A screen of crystals that contain phosphorus by minimum optical phonon frequency

The aim is to find, among 13 crystals that contain phosphorus, a crystal with a minimum optical phonon frequency of 154.7 cm⁻¹ within 5.0 cm⁻¹. Candidates are calculated one after another with PET-OMAD-S in UPET.

For each candidate, the mean nearest-neighbour distance is already available from earlier calculations.

\begin{tabular}{lrr}
\hline
candidate & structure & mean nearest-neighbour distance (Å) \\
\hline
GaB4P2N3 & R3m & 1.66 \\
In2BSb2P & I-4m2 & 2.45 \\
Al4SbAsP2 & Pmm2 & 2.43 \\
Si5Ge7P16 & P1 & 2.28 \\
Al4As3P & P-43m & 2.41 \\
Al3Sb2P & Imm2 & 2.47 \\
Cd3Cu3P4 & P-43m & 2.43 \\
Mg2PbPBr3 & P4/mmm & 2.83 \\
NaCdP & P6\_3mc & 2.64 \\
Al4AsP3 & P-43m & 2.38 \\
MoP & WC type & 2.44 \\
TaPO4 & Cmmm & 1.78 \\
SiPbP2 & I-42d & 2.42 \\
\hline
\end{tabular}

Among crystals that contain phosphorus, a larger mean nearest-neighbour distance mostly goes with a lower minimum optical phonon frequency, according to earlier results. The search uses this to choose the next candidate.

For Si5Ge7P16, the first candidate, the calculated minimum optical phonon frequency is 51.1 cm⁻¹. The value falls short of the target, so the next choice is TaPO4, whose mean nearest-neighbour distance is smaller at 1.78 Å. Its result is 154.7 cm⁻¹. That matches the target of 154.7 cm⁻¹, so this is the crystal that was sought.